A band gap of 0.759 eV, within 0.030 eV, is targeted for CdTe (zinc blende) by varying the share of Cd replaced by Zn. All runs were made in VASP with LDA. It should be kept in mind that calculations are possible at 0, 25, 50, 75 and 100 % and at no other settings.

The first run, at 75 %, gives 1.048 eV. This is too high, and from one run the direction to go is not known, so a second run is made at 25 %. It gives 0.758 eV. The target of 0.759 eV is thus met within tolerance, and the search stops here.